Target: a volume per atom of 26.65 Å³ for TlCl (CsCl type), within 0.04 Å³, reached by adjusting the biaxial strain in the plane normal to [111]. Each run is a PBEsol calculation in the unnamed plane-wave code. Calculations are possible at -2.08, -0.83, -0.42, 0, +0.42, +0.83, +1.25, +1.67 and +2.08 % and at no other setting.

The search begins at 0 %, which gives 26.77 Å³. So far the result is too high. It is known that stretching a crystal usually gives it more volume. The next setting was therefore -0.83 %, which gave 26.57 Å³. A straight line through the last two runs reaches the target at about -0.50 %. The nearest available setting, -0.42 %, gives 26.67 Å³. With this, the target of 26.65 Å³ is matched within the tolerance. The search ends here.